# Screening crystals that contain germanium by band gap

Calculations in PySCF 2.15.1 with PBE0 give the band gap of one candidate at a time. The search covers 13 crystals that contain germanium. The target is 1.7 eV, within 0.1 eV. Structure relaxation was done separately, with PBEsol.

For every candidate, the mean atomic mass is known in advance:

```
candidate    structure  mean atomic mass (u)
SiGe              Pmma                 50.36
Ge3SnS4           Cmmm                 58.10
Si5Ge             P3m1                 35.51
GePb2Se3         P-3m1                120.66
Si5Ge3              Cm                 44.79
GeSnTe2           R-3m                111.63
Si3Ge5           P-43m                 55.93
Si2Ge             P3m1                 42.93
Ge2Sn2Te3Se         Cm                105.56
HfGeO4            Cmmm                 52.52
Ge5Sn3            P3m1                 89.91
Ge3SnSe4          Cmmm                 81.56
GeSnTe2             Cm                111.63
```

We can use a trend here. Earlier results for crystals that contain germanium show that the band gap is mostly smaller where the mean atomic mass is higher. This points to the next candidate. We start with GePb2Se3. The result is 0.9 eV. The value is below the target. Next is Ge5Sn3, with a lower mean atomic mass of 89.91 u. It gives 0.0 eV. Ge5Sn3 did not follow the trend. Its result lies further from the target. Clearly mean atomic mass is only part of the picture. The search goes on. To bring the value up, Si2Ge is chosen for its lower mean atomic mass of 42.93 u. It yields 2.0 eV. Draw a straight line through the last two results. It reaches the target near a mean atomic mass of 49.98 u. The closest remaining candidate is SiGe (50.36 u), which gives 1.3 eV. A straight line through the last two results puts the target at a mean atomic mass of about 46.11 u. Of those left, Si5Ge3 comes nearest, at 44.79 u. It gives 1.8 eV. It meets the tolerance. This crystal is the answer, found after five runs.